### Screening crystals that contain nickel by density

The aim is to find, among 12 crystals that contain nickel, a crystal whose density is 12.21 g/cm³ within 0.20 g/cm³. We use SevenNet-0 in SevenNet 0.13.0 and calculate one candidate at a time.

The known mean atomic mass of each candidate is given in the following table.

```json
[
  {"candidate": "NiPdSi", "structure": "P3m1", "mean atomic mass (u)": 64},
  {"candidate": "Be2AlNi3", "structure": "P-3m1", "mean atomic mass (u)": 37},
  {"candidate": "CoNiCu4Sn2", "structure": "Amm2", "mean atomic mass (u)": 76},
  {"candidate": "Co3NiSi8", "structure": "Pm-3m", "mean atomic mass (u)": 38},
  {"candidate": "NiAgPd4Sn2", "structure": "Pmmm", "mean atomic mass (u)": 104},
  {"candidate": "NiIr3Si2Ge2", "structure": "Fmm2", "mean atomic mass (u)": 105},
  {"candidate": "NiSi", "structure": "P2_13", "mean atomic mass (u)": 43},
  {"candidate": "CoNiIrSi6", "structure": "P3m1", "mean atomic mass (u)": 53},
  {"candidate": "Ni2PtRh2Ru", "structure": "C2/m", "mean atomic mass (u)": 103},
  {"candidate": "MnAl4CoNi4", "structure": "P4mm", "mean atomic mass (u)": 46},
  {"candidate": "Al2NiAg", "structure": "P2/m", "mean atomic mass (u)": 55},
  {"candidate": "Ba2CoNiO5", "structure": "P4/mmm", "mean atomic mass (u)": 52}
]
```

The choice is guided by a trend seen in earlier results for crystals that contain nickel: a higher mean atomic mass mostly means a higher density. Our first choice is Al2NiAg, with a result of 6.16 g/cm³. Too low, so we pick a higher mean atomic mass. For NiIr3Si2Ge2, with 105 u, we get 12.15 g/cm³. This crystal meets the target of 12.21 g/cm³, so the search stops after two runs.